This page records a search for the biaxial strain in the (001) plane at which the in-plane stress of TaNb4N5 (Amm2) comes to 8.70 GPa, with a tolerance of 1.00 GPa. All runs use r2SCAN in VASP. We can run calculations at -1.6, -0.8, +0.8 and +1.6 % and at no other settings.

We start at +0.8 %, which gives 5.90 GPa. The value so far is too low. Since more stretching needs more tensile stress, the next run moves to +1.6 %, which gives 11.47 GPa. Since +0.8 % and +1.6 % are next to each other among the settings and the target of 8.70 GPa lies between their results, there is nothing further to try. Neither is within the tolerance. The nearer result is 11.47 GPa, for +1.6 %, and a straight line between the two reaches the target at about +1.20 %.